## Screening crystals that contain tungsten for a target Debye temperature

Among 12 crystals that contain tungsten, one with a Debye temperature of 555.15 K to within 10.00 K is sought. Candidates are calculated one after another, using PET-OMat-S in UPET. For each candidate, the volume per atom from earlier calculations is given in the following table.

```
candidate   structure  volume per atom (Å³)
VW2N3           P-6m2                   9.8
TaCo4Ir2W        Amm2                  13.0
CoNi2W2Si4       P3m1                  14.2
TiW2CN2         P-6m2                  10.3
Cu4W             I4/m                  12.7
HfWO5          Pmc2_1                  17.8
CoIr3W2          R-3m                  14.7
AlNiCuW          P4mm                  13.0
ZrWN2            Pmma                  11.3
W5Ge3        P6_3/mcm                  15.6
W3MoSi7Ge        Amm2                  13.9
Ta3WO8           Cmmm                  12.2
```

The selection relies on a trend seen in earlier results for crystals that contain tungsten: a larger volume per atom mostly accompanies a lower Debye temperature.

W5Ge3 is calculated first. Its Debye temperature is 265.84 K.

With the value too low, the next choice is ZrWN2, whose volume per atom of 11.3 Å³ is smaller. The calculation gives 554.51 K.

The result agrees with the target of 555.15 K within the tolerance, and this crystal is therefore the one that was sought.